### Selection of a candidate from films with (0001) faces on the basis of work function

Which of 9 films with (0001) faces has a work function of 4.9 eV within 0.1 eV? To answer this, candidates were calculated one after another using PBEsol as implemented in VASP 6.6.1. Earlier calculations provide the mean nearest-neighbour distance for every candidate. These values are collected in the following table.

```
candidate	crystal structure	film	mean nearest-neighbour distance (Å)
NbSi2(0001)	P6_222	6.6 Å	2.58
Mg(0001)	hcp	15.5 Å	3.17
Mn3Ir(0001)	–	8 Å, Mn at the surface	2.35
Sb(0001)	–	15 Å, Sb at the surface	2.92
Zr3CN(0001)	R-3	10.5 Å	2.19
Al(0001)	P6_3/mmc	7.0 Å	2.83
LiAgAu(0001)	–	14 Å, Li at the surface	2.74
TiNiO3(0001)	R-3	9.0 Å	1.87
Ge2Pb3(0001)	–	15 Å, Ge at the surface	3.12
```

Among films with (0001) faces, a larger mean nearest-neighbour distance has in earlier results mostly gone with a smaller work function. The selection of candidates was guided accordingly.

We began with LiAgAu(0001), obtaining a work function of 3.7 eV. Being below the target, this result points to a smaller mean nearest-neighbour distance. TiNiO3(0001), with 1.87 Å, was therefore calculated next and gives 5.5 eV. The last two results, connected by a straight line, point to a mean nearest-neighbour distance of around 2.16 Å. Of those remaining, Zr3CN(0001) lies nearest at 2.19 Å and yields 4.6 eV. Although the rule guiding the search, combined with the results of three runs, indicates that the desired crystal should have a mean nearest-neighbour distance of between 1.87 Å and 2.19 Å, none of the candidates still to be tried lies in that range, and the search therefore ends here. The value closest to the target of 4.9 eV was 4.6 eV, for Zr3CN(0001).